The task is to identify which of 12 films that contain aluminium has an ionisation energy within 0.050 eV of 8.463 eV, calculating the ionisation energy with HSE06@PBE in GPAW for one candidate at a time. Crystal structures were taken from earlier PBE relaxations. Values of band gap from earlier calculations are available for all candidates and are shown in the following table.

| candidate | crystal structure | film | band gap (eV) |
|---|---|---|---|
| Al2O3(110) | C2/m | 5.7 Å | 5.652 |
| Al5GaAs4P2(010) | Cm | 6.0 Å | 0.975 |
| Al4Ga6Sb5P5(11-20) | – | 9 Å, P at the surface | 0.956 |
| Al2SeS(100) | Pmn2_1 | 5.6 Å | 1.267 |
| AlGa2As2P(010) | Imm2 | 12.0 Å | 1.639 |
| Al2Ga3N5(110) | – | 8 Å, Al at the surface | 2.665 |
| AlGa2Sb2As(100) | Imm2 | 8.6 Å | 1.039 |
| Al2GaAs3(100) | Imm2 | 4.1 Å | 2.576 |
| AlGa2P3(010) | – | 12 Å, P at the surface | 1.872 |
| Al2Ga2AsP3(010) | Cm | 9.8 Å | 2.243 |
| AlGaSe3(010) | Cc | 10.3 Å | 2.578 |
| Al3As2P(010) | Imm2 | 18.0 Å | 1.667 |

Among films that contain aluminium, a larger band gap has mostly gone with a higher ionisation energy in earlier results, and the search uses this as a guide.

We start with Al2Ga3N5(110): 6.251 eV. That is too low, so a crystal with a larger band gap comes next: Al2O3(110), with a band gap of 5.652 eV. It gives 8.496 eV. The search therefore ends: this is the crystal sought.